For NiAuSn8 (C222), we want a mean nearest-neighbour distance of 2.7387 Å (within 0.0020 Å) and ask which biaxial strain in the (001) plane gives it. Calculations with r2SCAN in the unnamed code were used to find out. Our choice was restricted to the settings we could actually run, which were -2, -1, 0, +1 and +2 %.

The run at +1 % comes out at 2.7358 Å. Our current value is too low. From physics we expect that stretching a crystal usually moves its atoms apart. Following that, we chose +2 %, and it gave 2.7435 Å. The target of 2.7387 Å lies between the results for +1 % and +2 %, which are neighbouring settings, but neither result is within the tolerance. The closest one is +1 % with 2.7358 Å. A straight line between the two results would reach the target at about +1.4 %.